Calculations with PBEsol in the unnamed code, one candidate at a time, are to find which of 15 crystals that contain tungsten has a transverse speed of sound of 3.43 km/s within 0.07 km/s.

Earlier calculations supply the volume per atom of the candidates, which the table below collects.

| candidate | volume per atom (Å³) |
|---|---|
| AlWCN (P3m1) | 11.73 |
| WMo3N4 (P6_3mc) | 9.85 |
| Ta2WMoN4 (Pmm2) | 10.30 |
| InWO4 (Cmmm) | 12.03 |
| RhIrW6 (Pm-3) | 15.29 |
| TiWN (P4/nmm) | 11.71 |
| HfWSi (P3m1) | 17.39 |
| Ti3Zn2W (P4/mmm) | 15.26 |
| WSiC2 (P6_3mc) | 11.53 |
| TiNbAlW (P4mm) | 16.13 |
| HfVWC2 (R3m) | 11.80 |
| Cu3W4 (P6/mmm) | 13.70 |
| NbCo6W (P-6m2) | 11.32 |
| TaVWC2 (R3m) | 11.26 |
| HfWSi (I4mm) | 16.41 |

The choice is guided by earlier results for crystals that contain tungsten, in which the transverse speed of sound is mostly lower where the volume per atom is larger. The search starts with AlWCN, which gives 2.85 km/s. This result is too low, so a crystal with a smaller volume per atom is taken next: WMo3N4, with a volume per atom of 9.85 Å³. It gives 4.53 km/s. A straight line through the last two results puts the target at a volume per atom of about 11.08 Å³. Of the crystals left, TaVWC2 comes nearest, at 11.26 Å³, and gives 3.47 km/s. The result meets the target of 3.43 km/s within the tolerance, so this is the crystal sought.